The task is to find which of 10 films with (110) faces has an electron affinity of 0.83 eV, within 0.20 eV. We shall calculate the electron affinity with PBE in VASP, taking one candidate after another. Earlier calculations give the band gap for every candidate, as shown here.

| candidate | crystal structure | film | band gap (eV) |
|---|---|---|---|
| Cs2PtBr4F2(110) | – | 8 Å, F at the surface | 1.72 |
| CsH(110) | CsCl type | 10.9 Å | 2.05 |
| InN(110) | zinc blende | 8.9 Å | 0.43 |
| YSc2In2N5(110) | I4mm | 9.4 Å | 0.36 |
| HgTe(110) | zinc blende | 4.7 Å | 1.25 |
| Na2S(110) | antifluorite | 13.9 Å | 2.22 |
| BaO(110) | rock salt | 7.9 Å | 1.59 |
| PbSe(110) | rock salt | 19.8 Å | 0.30 |
| CaHF(110) | half-Heusler | 7.7 Å | 3.96 |
| TiSnS4(110) | Imma | 10.2 Å | 0.86 |

For films with (110) faces, earlier results suggest that the electron affinity is mostly smaller where the band gap is larger. This is our guide in choosing the next candidate.

The first candidate is TiSnS4(110). Its electron affinity comes out as 5.41 eV.

We are above the target, so we go to CaHF(110), whose band gap is larger at 3.96 eV. This gives 0.99 eV.

That is within the tolerance. CaHF(110) has the required value, 0.99 eV, found in two runs.